Calculations with PBE in the unnamed plane-wave code were used to find the strain along [001] under uniaxial stress at which Ni3PtSi3Ge (Pm) attains a transverse strain of -0.46 %, within 0.10 %. Only the values -3, -1.5, +1.5 and +3 % can be sampled in the calculations.

The calculation at -1.5 %, the first of the series, gave 0.49 %. Because a crystal that is stretched in one direction usually shrinks across it, a value that is too high indicates on which side the next setting should lie. Accordingly, +1.5 % was tried, with a result of -0.48 %. The target of -0.46 % was thus met within the tolerance, and no further runs were made.